The aim was to find the pressure at which the mean nearest-neighbour distance of Ni3Cu3Sn2 (R3m) reached 2.534 Å within 0.001 Å. This was determined from WC calculations in SIESTA. The grid of settings comprised 0, 1.5, 3, 4.5 and 6 GPa only.

The first run, at 1.5 GPa, gave 2.552 Å. Because pressure usually brings the atoms closer together, and the result up to that point was too high, 4.5 GPa was chosen next. It gave 2.539 Å. According to a linear estimate based on the last two runs, the target lay at about 5.7 GPa. The next run was therefore made at 6 GPa, giving 2.534 Å. This met the target: at 6 GPa, the value was 2.534 Å, after three runs in total.